Tuning the mean nearest-neighbour distance of SiO2 (rutile) by biaxial strain in the (100) plane

Calculations with non-SCC DFTB in DFTB+ serve to establish the biaxial strain in the (100) plane at which SiO2 (rutile) attains a mean nearest-neighbour distance of 1.7592 Å, within 0.0008 Å. The available runs are restricted to the settings -1, -0.5, 0, +0.5 and +1 %.

A first calculation at 0 % gives 1.7543 Å. The last value was too low. Because stretching a crystal usually moves its atoms apart, the search continued at +1 %, where the value is 1.7615 Å.

From the last two runs, a linear estimate puts the target at approximately +0.68 %. The next run is therefore at +0.5 %, the nearest setting available, and gives 1.7590 Å. This meets the target within the tolerance, and the search is concluded.